The question was which of 12 crystals that contain phosphorus has a Fermi velocity of 10.55 ×10⁵ m/s, within 0.30 ×10⁵ m/s. The Fermi velocity was calculated with LDA in GPAW 26.7.0, for one candidate at a time. The crystal structures had been relaxed with r2SCAN before these calculations were made.

The candidates are listed below together with their mean atomic mass, known from before.

| candidate | structure | mean atomic mass (u) |
|---|---|---|
| Ga2PN | P-3m1 | 46.1 |
| MgNiPI | Pmm2 | 60.2 |
| TaNbAsP | Imm2 | 94.9 |
| ZnHgP | half-Heusler | 99.0 |
| BP | rock salt | 20.9 |
| MgCuPI | Pmm2 | 61.4 |
| HfTiPC | P3m1 | 67.3 |
| MoP | WC type | 63.5 |
| IrPbAsP | P3m1 | 126.3 |
| B2PN | P-3m1 | 16.7 |
| GaP | rock salt | 50.3 |
| ZrPbPI | R3m | 114.1 |

Earlier results for crystals that contain phosphorus show that those with a higher mean atomic mass mostly have a lower Fermi velocity, and this was used to guide the choice of candidates.

1. The first calculation was done for MgCuPI and gave a Fermi velocity of 3.24 ×10⁵ m/s.
2. Too low a result was obtained, and the next candidate, BP, was picked for its lower mean atomic mass of 20.9 u. Its result is 10.92 ×10⁵ m/s.
3. The result exceeded the target, and GaP (rock salt), whose mean atomic mass was 50.3 u, was chosen for its higher mean atomic mass. It gave 8.38 ×10⁵ m/s.
4. Too low, so the search moved to a lower mean atomic mass, choosing Ga2PN at 46.1 u. It gave 8.92 ×10⁵ m/s.

The search has been stopped without a match. From the results so far and the rule that guided the search, the wanted crystal should have a mean atomic mass between 20.9 u and 46.1 u, but none of the untried candidates falls in that range. The closest result was that of BP, with 10.92 ×10⁵ m/s.